The task: find the strain along [100] under uniaxial stress at which MoB (I4_1/amd) has a density of 8.52 g/cm³, to within 0.01 g/cm³. Each run is a PET-MAD-S 1.6 calculation in UPET. Keep in mind that runs can be done at 0, +1, +2 and +3 % and nowhere in between.

The first run, at 0 %, gives 8.60 g/cm³. Because stretching a crystal usually lowers its density, a value that is too high points to +2 %. That run gives 8.52 g/cm³. That is close enough to 8.52 g/cm³, so we stop.